Sequential PBE calculations in CP2K 2026.2 are used to identify, among 12 crystals of space group P-31m that contain oxygen, a crystal with a volume per atom of 15.717 Å³ within 0.200 Å³.

The mean atomic mass of each candidate is known beforehand and listed below.

| candidate | mean atomic mass (u) |
|---|---|
| PbSb2O6 | 60.7 |
| CaAs2O6 | 31.8 |
| CdAs2O6 | 39.8 |
| CaSb2O6 | 42.2 |
| CrIn2O6 | 42.0 |
| CrP2O6 | 23.3 |
| ScGa2In3Cu6O12 | 45.9 |
| PbAs2O6 | 50.3 |
| SrSb2O6 | 47.5 |
| SrAs2O6 | 37.1 |
| AlGaIn2O4 | 48.8 |
| Sc2GaIn3Cu6O12 | 44.9 |

The selection is guided by earlier results for crystals of space group P-31m that contain oxygen: in these, mean atomic mass and volume per atom mostly increase together.

The search starts with CrIn2O6: 11.688 Å³. The result is too low. Next is a crystal with a higher mean atomic mass: PbSb2O6, with 60.7 u. It gives 15.761 Å³. With this result, the crystal matching the target of 15.717 Å³ is found.